# Crystals that contain rubidium: identification of a crystal with a specified minimum direct gap

Calculations with HSE06@PBE in GPAW were performed for one candidate at a time, to identify which of 15 crystals that contain rubidium has a minimum direct gap of 2.6 eV within 0.2 eV. Structural relaxation was carried out beforehand with PBE. The following table lists the known mean atomic mass of each candidate.

```
candidate                  mean atomic mass (u)
RbHf2AlS5O (Amm2)                            65
RbAu (CsCl type)                            141
CsRbF2 (P4/mmm)                              64
Rb2TaNbO6 (Fm-3m)                            54
RbLiBi2O4 (C2)                               72
RbKZn2F6 (Fm-3m)                             37
RbCdF3 (cubic perovskite)                    51
Rb4SnO4 (P-1)                                58
Rb3NbO8 (I-42m)                              40
Rb2GeF6 (P-3m1)                              40
Rb3AuO2 (R-3c)                               81
RbLuSO (R3m)                                 77
CsRbMg2Br6 (P-6m2)                           75
Cs2RbPb3I9 (P-3m1)                          141
RbBiO2 (R-3m)                                82
```

The choice of candidates relied on earlier results for crystals that contain rubidium, in which the minimum direct gap is mostly smaller where the mean atomic mass is higher.

The calculation for Rb2TaNbO6, taken first, yields 3.5 eV. This is above the target, so a crystal with a higher mean atomic mass was chosen next: RbLiBi2O4, whose mean atomic mass is 72 u. It gives 3.4 eV. To lower the result, a candidate with a higher mean atomic mass was selected: RbBiO2, with 82 u. It gives 2.7 eV. This crystal meets the criterion, and the search stops here.